This search looks for the biaxial strain in the (001) plane that brings the band gap of AlIn5P6 (Pm) to 0.702 eV, within 0.010 eV, using PBE in Quantum ESPRESSO 7.5. Possible settings: -2, -1, 0, +1 and +2 % only.

At 0 % the result is 0.763 eV.

That is too high, and one run does not show which way to go, so a second run is made at +1 %. It gives 0.699 eV.

Close enough to 0.702 eV, and the search stops here.